Calculations with PBE in GPAW determine the pressure at which the lattice parameter a of Rb4PdPtF12 (R-3m) comes to 5.7844 Å, within 0.0200 Å. Settings other than 0, 1.5, 3 and 6 GPa are not available.

The first run, at 3 GPa, gives 5.9505 Å. With the value too high and given that pressure usually shortens the lattice parameters, the next run uses 6 GPa. It gives 5.7942 Å. This meets the target within the tolerance, and no further runs are needed.